### Finding the biaxial strain in the (010) plane that gives Ge2SnO6 (C2) a target density

We look for the biaxial strain in the (010) plane at which Ge2SnO6 (C2) has a density of 4.597 g/cm³, within 0.010 g/cm³, and run PBEsol calculations in GPAW to find it. A run is possible at -2, -1, 0, +1 and +2 %, and at no setting in between or beyond.

The first run, at +2 %, gives 4.411 g/cm³. The value so far is too low. Since stretching a crystal usually lowers its density, the search moves to +1 %, which gives 4.468 g/cm³. The last two runs, joined by a straight line, point to about -1.3 %. The closest available setting, -1 %, gives 4.592 g/cm³. The target, 4.597 g/cm³, is reached within the tolerance, and the search stops.